Here the in-plane stress of IrRuO4 (P-42_1m) should come out at -26.155 GPa, within 2.000 GPa. The unknown is the biaxial strain in the (110) plane. We search for it with PBEsol runs in VASP. Calculations can be run at -3, -1.5, +1.5 and +3 %, and at no other setting.

Run one, at +3 %, returns 18.811 GPa.

The current value is too high. It is known that more stretching needs more tensile stress. This points towards -1.5 %, which gives -11.760 GPa.

A straight line through the last two runs reaches the target at about -3.6 %. The nearest setting available is -3 %. It gives -25.314 GPa.

That lies within the tolerance. The search is complete after three runs.